# Finding the biaxial strain in the (001) plane that gives Sr2ZrRuO6 (I4/m) a chosen volume per atom

For Sr2ZrRuO6 (I4/m), a volume per atom of 13.30 Å³ is targeted, with a tolerance of 0.04 Å³. The biaxial strain in the (001) plane is varied, and each setting is calculated with r2SCAN in VASP. Runs could be carried out at 0, +1.5, +3 and +4.5 % and at no other setting.

At 0 %, the result is 13.04 Å³. It is known that stretching a crystal usually gives it more volume. With the current value too low, this fixes the side on which the next setting lies. The run at +1.5 % gave 13.32 Å³. This value is within the tolerance. The search ends after two runs. The setting for exactly 13.30 Å³, interpolated between the runs, is about +1.39 %.